At which biaxial strain in the (11-20) plane does the mean nearest-neighbour distance of MgSnN2 (R3m) reach 2.0529 Å, within 0.0010 Å? We answered this with calculations using LDA in SIESTA. Calculations are available only at 0, +1, +2 and +3 %, so the answer is limited to these settings.

The first run, at +3 %, gives 2.0639 Å.

So far the result is too high. Because stretching a crystal usually moves its atoms apart, the search continued with +2 % and obtained 2.0584 Å.

From a straight line through the two latest points, the target should lie at about +1.0 %. The closest setting, +1 %, gives 2.0530 Å.

With this the target of 2.0529 Å is met within the tolerance, and the search is complete.